Which of these 12 crystals of space group P-6m2 has a minimum direct gap of 0.77 eV, within 0.09 eV? I calculated the minimum direct gap one candidate at a time with PBE in the unnamed code.

For each candidate, the formation energy from earlier calculations is as follows.

| candidate | formation energy (eV/atom) |
|---|---|
| Li6BiSb | -0.59 |
| Mn2SbCl | -0.04 |
| GaInCu2O4 | -1.16 |
| La2BeSb2Te | -0.61 |
| ScGaIn2O6 | -2.08 |
| Mn2AsCl | -0.25 |
| Mn2PCl | -0.37 |
| KCaCO3F | -2.46 |
| Mn2BiCl | 0.13 |
| La2BeSb2Se | -0.66 |
| ScAlBi2O6 | -2.08 |
| Mg2BrCl3 | -1.62 |

Guide for the choice: in earlier results for crystals of space group P-6m2, those with a higher formation energy mostly have a smaller minimum direct gap. First candidate: Mg2BrCl3. Its minimum direct gap comes out at 2.82 eV. That's too high, so next is a crystal with a higher formation energy: Mn2SbCl, at -0.04 eV/atom. It gives 0.49 eV. The last two results, joined by a straight line, point to a formation energy of about -0.23 eV/atom. Among the candidates left, Mn2AsCl is nearest, with -0.25 eV/atom, and gives 0.84 eV. That is the one. Finished after three runs.